Target: a density of 6.526 g/cm³, within 0.300 g/cm³, among 12 crystals that contain niobium. Each candidate is calculated in turn with revPBE in SIESTA. For guidance, the table gives the already known mean atomic mass of every candidate.

```json
[
  {"candidate": "NbRu3O8", "structure": "Cmmm", "mean atomic mass (u)": 43.7},
  {"candidate": "Nb2Si3C5", "structure": "R3m", "mean atomic mass (u)": 33.0},
  {"candidate": "BaCaNb2O6", "structure": "P4/mmm", "mean atomic mass (u)": 45.9},
  {"candidate": "Ta2NbN3", "structure": "R32", "mean atomic mass (u)": 82.8},
  {"candidate": "Ca2NbRuO6", "structure": "I4/m", "mean atomic mass (u)": 37.0},
  {"candidate": "Nb2Cu", "structure": "P4/mmm", "mean atomic mass (u)": 83.1},
  {"candidate": "Ti3NbO8", "structure": "P6_3mc", "mean atomic mass (u)": 30.4},
  {"candidate": "Sr3Hf2NbO9", "structure": "P-3m1", "mean atomic mass (u)": 57.1},
  {"candidate": "Li2NbBiO6", "structure": "R3", "mean atomic mass (u)": 41.2},
  {"candidate": "NbW", "structure": "Cmmm", "mean atomic mass (u)": 138.4},
  {"candidate": "ZrHfNbN3", "structure": "P2_1/m", "mean atomic mass (u)": 67.4},
  {"candidate": "Zr3NbO8", "structure": "R-3m", "mean atomic mass (u)": 41.2}
]
```

Guided by earlier results for crystals that contain niobium, where a higher mean atomic mass mostly came with a higher density, the search picks candidates accordingly. Starting with Nb2Si3C5 gives a density of 4.469 g/cm³. That is too low, so a crystal with a higher mean atomic mass is next: Sr3Hf2NbO9, with a mean atomic mass of 57.1 u. It gives 6.653 g/cm³. Since this crystal fits, the search stops after two runs.